We want the biaxial strain in the (0001) plane at which GaAlAs2 (P3m1) has a band gap of 0.92 eV, to within 0.01 eV, and we find it with PBE+D3(BJ) calculations in VASP. The choice is limited to the settings that can actually be calculated, namely -2.4, -1.6, -0.8 and 0 %.

To begin with, a run at 0 % gives 0.77 eV. The opening run sat at one end of the range of settings, and its value was too low. With only one direction left to explore, we move to -1.6 %, which produces 0.91 eV. That is within the tolerance, so the search ends here after two runs.